At which biaxial strain in the (100) plane does the maximum zone-centre phonon frequency without LO shift of Cd2SnO4 (Pbam) reach 580.7 cm⁻¹, within 0.5 cm⁻¹? Calculations with MACE-MPA-0 in MACE answer this. The settings open to calculation are -2.4, -1.2, 0, +1.2 and +2.4 %, and no others.

At 0 % the result is 573.1 cm⁻¹. This is too low, and one run does not show which way to go. A second run at +1.2 % gives 570.8 cm⁻¹. The result moved away from the target, so -2.4 %, on the other side, is next: 580.6 cm⁻¹. The target is met at -2.4 % with 580.6 cm⁻¹, after three runs.